Using GPAW with HSE06@PBE, we search for the pressure at which HfO2 (P4_2/nmc) has a band gap of 6.476 eV, to within 0.008 eV. The crystal structures were relaxed beforehand with PBE. Runs can be done at 0, 5, 10, 15 and 20 GPa, but not at any setting in between or beyond.

At 20 GPa, the first result is 6.327 eV. The first run used the setting at one end of the range, and its value came out too low. That leaves only settings on one side, so the next run uses 10 GPa. It gives 6.404 eV. A straight line through the last two runs reaches the target at about 0.6 GPa. The nearest available setting is 0 GPa, which gives 6.477 eV. That falls close enough to 6.476 eV, and the search is done.